Selection of a crystal by minimum direct gap from crystals of space group P-4m2

To find which of 14 crystals of space group P-4m2 reaches a minimum direct gap of 3.17 eV to within 0.10 eV, candidates were calculated in turn using mBJ as implemented in VASP 6.6.1. Before the calculations, the structures were relaxed with PBEsol. The mean atomic mass of each candidate is already known and is listed in the following table.

```
candidate      mean atomic mass (u)
YTaO4                          55.6
GaInSb2                       107.0
HgCdSe2                       117.7
Li4Hf2SiGeO10                  35.9
ScGaN2                         35.7
In2AsP                         83.9
Zn2SeS                         60.4
YAlN2                          36.0
CdHgS2                         94.3
Cd4Te3Se                      113.9
GaInN2                         53.1
HgCdTe2                       142.1
ZrHf2SnO8                      57.9
AlBAs2                         46.9
```

Among crystals of space group P-4m2, a higher mean atomic mass has in earlier results mostly gone with a smaller minimum direct gap, which served as a guide in choosing the next candidate.

1. The search begins with Cd4Te3Se, which gives 1.72 eV.
2. As the value is below the target, In2AsP is chosen next for its lower mean atomic mass of 83.9 u, and it gives 1.10 eV.
3. With In2AsP, the result moved away from the target despite the rule of thumb, a sign that the mean atomic mass does not account for everything. Since the value falls short of the target, the next candidate is AlBAs2, whose mean atomic mass is lower at 46.9 u. Its result is 1.29 eV.
4. The value being too low, the search turns to ScGaN2, which has a lower mean atomic mass (35.7 u). Its calculated value is 4.05 eV.
5. According to a linear estimate, the target corresponds to a mean atomic mass of about 39.3 u. The candidate closest to this among those left is YAlN2 (36.0 u), with a result of 3.21 eV.

Its result meets the target of 3.17 eV within the tolerance, which identifies it as the crystal sought.